### Finding the right biaxial strain in the (10-10) plane for the mean nearest-neighbour distance of BN (wurtzite)

At what biaxial strain in the (10-10) plane does the mean nearest-neighbour distance of BN (wurtzite) reach 1.5506 Å, within 0.0020 Å? Calculations with PBE in SIESTA answer the question. Runs were possible at a fixed set of values, namely -3, -2, -1 and 0 %.

The first run, at 0 %, gives 1.5723 Å. So far the value is too high. Physics tells us that stretching a crystal usually moves its atoms apart. That points the search toward −1 %. The run there gives 1.5618 Å. A straight line through the last two runs reaches the target at about −2.1 %. The nearest available setting is −2 %, which gives 1.5513 Å. It lies within the tolerance of the target. No further run is needed.

All of the calculations described so far appear below. They are listed in the order they were run.

```
strain (%),mean nearest-neighbour distance (Å)
0,1.5723
-1,1.5618
-2,1.5513
```